**Controlling the volume per atom of TaInS2 (P-6m2) by strain along [1-100] under uniaxial stress**

At what strain along [1-100] under uniaxial stress does the volume per atom of TaInS2 (P-6m2) reach 20.33 Å³ within 0.01 Å³? Runs with PBEsol in GPAW settle this. Calculations are available only at 0, +0.5, +1 and +1.5 %, so the answer must be chosen from these settings.

The first run, at 0 %, gives 20.20 Å³. It is known that stretching a crystal usually gives it more volume. The present value is too low, so the search moves to +0.5 % and obtains 20.26 Å³.

A linear estimate places the target at about +1.08 %. At +1 %, the nearest available setting, the result is 20.33 Å³. The search thus ends at +1 %, with 20.33 Å³ after three runs.